## Search among crystals of space group C2/m that contain selenium for a target density

Among 9 crystals of space group C2/m that contain selenium, a crystal with a density of 5.98 g/cm³, to within 0.10 g/cm³, was sought. Candidates were calculated one after another with PET-OMAD-S, using UPET. The mean atomic mass of each candidate was already known and is listed in the following table.

| candidate | mean atomic mass (u) |
|---|---|
| Ge3Sn2Se5 | 85.0 |
| Sn6Te3Se2S | 107.1 |
| Pb6Te5Se | 163.3 |
| Cd3SnTe2Se2 | 108.6 |
| Pb4TeSe2S | 143.3 |
| V2CoSe4 | 68.1 |
| Ge8TeSe7 | 78.8 |
| Na2MgSnSe4 | 63.1 |
| TiSn3Se4S4 | 70.7 |

Earlier work on crystals of space group C2/m that contain selenium had shown a general tendency for a higher mean atomic mass to accompany a higher density, and the search followed this tendency.

The first calculation, for Sn6Te3Se2S, yielded 6.33 g/cm³.

The value lay above the target, so the search moved to a lower mean atomic mass. For Ge3Sn2Se5, with 85.0 u, the calculation gave 6.04 g/cm³.

This result identified the crystal that had been sought, after two runs.